# Finding the biaxial strain in the (001) plane at which Cs2GePbI6 (Fm-3m) reaches a target density

Calculations with PBEsol in the unnamed code are used to determine the biaxial strain in the (001) plane at which the density of Cs2GePbI6 (Fm-3m) equals 4.75 g/cm³, within a tolerance of 0.01 g/cm³. Only the settings 0, +1, +2 and +3 % can be used in the calculations.

We begin at 0 % and obtain 4.92 g/cm³. It is known that stretching a crystal usually lowers its density. With the present value too high, the search therefore continues with +2 %, and the result is 4.76 g/cm³. The result falls within the tolerance, and the search stops after two runs.